### Locating the biaxial strain in the (0001) plane that yields a desired band gap for Na2BiSbO6 (R3)

At which biaxial strain in the (0001) plane does the band gap of Na2BiSbO6 (R3) reach 3.870 eV, within 0.020 eV? We answer this with PBE0@PBE calculations in GPAW 26.7.0. These calculations start from structures relaxed with r2SCAN. Only the settings -1, -0.5, 0, +0.5 and +1 % are admissible for the calculations.

A first calculation at 0 % returns 3.913 eV.

This is too high, and one run does not show which direction lowers it. A second run at -1 % gives 4.084 eV.

The wrong direction was taken, so the next run lies on the other side, at +0.5 %. It gives 3.824 eV.

Neither 0 % nor +0.5 %, which are neighbours in the set of available settings, reaches the target of 3.870 eV within the tolerance, although their results lie on opposite sides of it. 0 % gives the closest value, 3.913 eV. A linear estimate places the target at roughly +0.24 %.